Among 13 crystals of four elements, which one has a maximum zone-centre phonon frequency without LO shift of 419.30 cm⁻¹ (within 10.00 cm⁻¹)? We compute candidates singly with PET-OMAD-S in UPET 0.3.1. The table below lists the volume per atom for each candidate, taken from earlier calculations.

```
candidate           volume per atom (Å³)
AlGaInP3 (Imm2)                   21.892
ZrIn2S2N2 (P-6m2)                 17.491
Al2In2Sb3P (P3m1)                 29.352
MgCdW2O6 (R3)                     11.309
Si3Ge3PbC (P3m1)                  20.463
Ga3In2Sb3N8 (Pm)                  14.848
Al4Sb2AsP (Cm)                    25.067
Al5In2Sb2As5 (R3m)                25.871
Ti2NbMoN2 (Imm2)                  12.418
ZrTiMo4N6 (P-3m1)                 10.058
Ti7TaSiC3 (Cm)                    14.398
MgCdGe2O6 (R3)                    10.542
MgZnSi2O6 (R3)                     8.934
```

Earlier results for crystals of four elements show that those with a larger volume per atom mostly have a lower maximum zone-centre phonon frequency without LO shift. We use this to guide the choice.

A first calculation for ZrIn2S2N2 yields 620.32 cm⁻¹.

The result exceeds the target. Next comes Al4Sb2AsP, whose volume per atom is larger at 25.067 Å³, and it yields 397.53 cm⁻¹.

The result falls short of the target. Next comes AlGaInP3, whose volume per atom is smaller at 21.892 Å³, and it yields 421.61 cm⁻¹.

With 421.61 cm⁻¹, AlGaInP3 answers the question after three runs.